For Nb2O5 (C2/m), the strain along [100] under uniaxial stress is varied until the volume per atom lies within 0.01 Å³ of 13.95 Å³. The volume per atom at each setting is calculated with PBEsol in Quantum ESPRESSO 7.5. Runs are available only at -1, 0, +1 and +2 %.

The first run, at 0 %, gives 13.90 Å³.

The result so far is too low. Since stretching a crystal usually gives it more volume, the next run uses +1 %, which gives 13.95 Å³.

This is within the tolerance, and the search ends.